The aim was to find, among 10 crystals of space group P3_121, one whose band gap is 1.8 eV to within 0.2 eV, calculating candidates one after another with PBE in GPAW. The table below lists the mean nearest-neighbour distance of each candidate, as known from earlier calculations.

```
candidate  mean nearest-neighbour distance (Å)
AlPO4                                     1.59
HgTe                                      2.75
BeCl2                                     2.04
Te                                        2.88
NiPO4                                     1.61
BeBr2                                     2.21
SnO2                                      1.96
TiO2                                      1.82
BeH2                                      1.43
SiSe2                                     2.32
```

The choice is guided by earlier results for crystals of space group P3_121, in which a larger mean nearest-neighbour distance mostly came with a smaller band gap.

Starting with Te, we obtain 0.2 eV. The result is under the target, so the next choice was HgTe, with its smaller mean nearest-neighbour distance of 2.75 Å. It gives 0.6 eV. The last two results, taken on a straight line, call for a mean nearest-neighbour distance near 2.36 Å, and the best match remaining, SiSe2 with 2.32 Å, gives 1.6 eV. This is within the tolerance, so the crystal sought has been found after three runs.